This search aims to identify, among 10 sheets that contain iodine, one whose band gap equals 2.04 eV within 0.08 eV. The band gap of each candidate is computed individually with PBE+D3(BJ) in VASP 6.6.1.

The mean nearest-neighbour distance of each candidate is known from earlier calculations and is listed below.

```
candidate          form  mean nearest-neighbour distance (Å)
NbI2O      single layer                                 2.35
NiI2       single layer                                 2.72
MoPI       single layer                                 2.55
LaYGeI2    single layer                                 3.06
TaIN       single layer                                 2.36
BiI3       single layer                                 3.10
MgSnI2O2       2 layers                                 2.36
Ti5AlI2    single layer                                 2.79
SbI3           2 layers                                 3.03
YCI        single layer                                 2.25
```

Earlier results for sheets that contain iodine show that those with a larger mean nearest-neighbour distance mostly have a larger band gap. This guides the choice of candidates.

The first crystal taken up is NbI2O, and its band gap is found to be 0.81 eV. This is below the target, so a crystal with a larger mean nearest-neighbour distance is taken next. The choice is Ti5AlI2, whose mean nearest-neighbour distance is 2.79 Å, and it gives 0.00 eV. Against the expected tendency, Ti5AlI2 takes the result further from the target. The mean nearest-neighbour distance evidently does not determine the outcome alone, and the search goes on. As the value is too low, a candidate with a larger mean nearest-neighbour distance is selected, namely BiI3, with 3.10 Å. Its result is 2.56 eV. A linear estimate through the last two points indicates a mean nearest-neighbour distance of about 3.04 Å for the target. The remaining candidate nearest to this is SbI3, at 3.03 Å, which gives 2.09 eV. The result matches the target of 2.04 eV within the tolerance, so this crystal is the one sought, found after four runs.